The biaxial strain in the (110) plane that gives InP (zinc blende) a chosen mean nearest-neighbour distance

The task is to find the biaxial strain in the (110) plane that brings the mean nearest-neighbour distance of InP (zinc blende) to 2.5990 Å, within 0.0020 Å. Each run uses GFN1-xTB in tblite. Runs are possible at -2, -1, 0, +1 and +2 % only.

The initial setting is 0 %, and the result is 2.5872 Å.

The current value is too low. It is known that stretching a crystal usually moves its atoms apart. This points the search to +2 %, and the run there gives 2.5979 Å.

The value falls within the tolerance of the target, which ends the search.